### Tuning the film height of GeBiSbS4 (single layer) by biaxial strain in its plane

At which biaxial strain in its plane the film height of GeBiSbS4 (single layer) reaches 9.554 Å, within 0.010 Å, is determined below by a series of PBEsol calculations in GPAW. The available runs are restricted to the settings 0, +0.5, +1 and +2 %.

At 0 %, the first run yields 9.634 Å.

Because the initial run was made at the extreme setting and its value was too high, the search could continue in one direction only. At +0.5 % the value is 9.585 Å.

A straight line through the last two runs reaches the target at about +0.82 %. The nearest available setting is +1 %, which gives 9.536 Å.

No setting meets the tolerance. The target of 9.554 Å lies between the results for the neighbouring settings +0.5 % and +1 %, but neither is close enough. The nearer of the two is +1 %, with 9.536 Å. Linear interpolation between the two results reaches the target at about +0.82 %.